### Locating a given defect formation energy among magnesium vacancies

To identify which of 11 magnesium vacancies had a defect formation energy of 5.3 eV within 0.2 eV, the candidates were calculated individually with PET-OMat-S+D3(BJ) in UPET 0.3.1. The table below gives the outward shift of the neighbours of every candidate, as known from previous calculations.

| candidate | crystal structure | defect | mean outward shift of neighbours (Å) |
|---|---|---|---|
| Mg3TeSeS | P3m1 | Mg vacancy (next to 1 Se and 3 Te), cell of 53 atoms | -0.315 |
| MgTiAlInN4 | P3m1 | Mg vacancy, cell of 31 atoms | 0.033 |
| MgZn2CdO4 | Pm | Mg vacancy, cell of 31 atoms | 0.419 |
| Mg2Zn3CdO6 | R3 | Mg vacancy (site 2 of 2), cell of 23 atoms | 0.178 |
| MgZnSe2 | P3m1 | Mg vacancy, cell of 35 atoms | -0.246 |
| Mg3Zn2O5 | R-3m | Mg vacancy (site 2 of 2), cell of 39 atoms | 0.119 |
| Mg2SiSnN4 | I-4 | Mg vacancy (site 1 of 2), cell of 31 atoms | 0.197 |
| MgCdSe2 | P3m1 | Mg vacancy, cell of 35 atoms | -0.211 |
| MgI2 | CdI2 type | Mg vacancy, cell of 26 atoms | 0.024 |
| MgZn2Te3 | Imm2 | Mg vacancy, cell of 29 atoms | -0.302 |
| Mg3Zn2CdO6 | P3m1 | Mg vacancy (site 1 of 3), cell of 35 atoms | 0.192 |

Earlier results for magnesium vacancies showed that those with a larger outward shift of the neighbours mostly had a higher defect formation energy, and this guided the choice of candidates.

The first calculation, for the Mg vacancy in Mg2SiSnN4, yielded 5.9 eV.

The value lay above the target, so the search moved to a smaller outward shift of the neighbours. For the Mg vacancy in Mg3Zn2O5, with 0.119 Å, the calculation gave 7.7 eV.

The value for the Mg vacancy in Mg3Zn2O5 departed from the target rather than approaching it, indicating that factors other than the outward shift of the neighbours were involved. Being too high, the result led to the choice of the Mg vacancy in MgCdSe2, a crystal with a smaller outward shift of the neighbours of -0.211 Å, which yielded 4.5 eV.

To raise the result, a candidate with a larger outward shift of the neighbours was selected, namely the Mg vacancy in MgI2 (0.024 Å). It gave 0.5 eV.

For the Mg vacancy in MgI2, the result moved in the wrong direction, so the outward shift of the neighbours alone did not determine the outcome. Being too low, the result led to the choice of the Mg vacancy in MgTiAlInN4, a crystal with a larger outward shift of the neighbours of 0.033 Å, which yielded 5.3 eV.

The crystal was therefore the one sought, and the search concluded.